It was to be found at which biaxial strain in the (110) plane the mean nearest-neighbour distance of SnO2 (P4_2/mnm) comes to 2.0296 Å, within 0.0010 Å. For this, calculations were run with rigid-ion Morse in LAMMPS. The answer has to be looked for among -1.2, 0, +1.2 and +2.4 %, since runs are possible at these settings only.

A value of 2.0393 Å was obtained from the first run, at 0 %.

Because the result so far was too high and stretching a crystal usually moves its atoms apart, -1.2 % was chosen next. It gave 2.0290 Å. With this result the target of 2.0296 Å is reached within the tolerance, and the search was ended after two runs.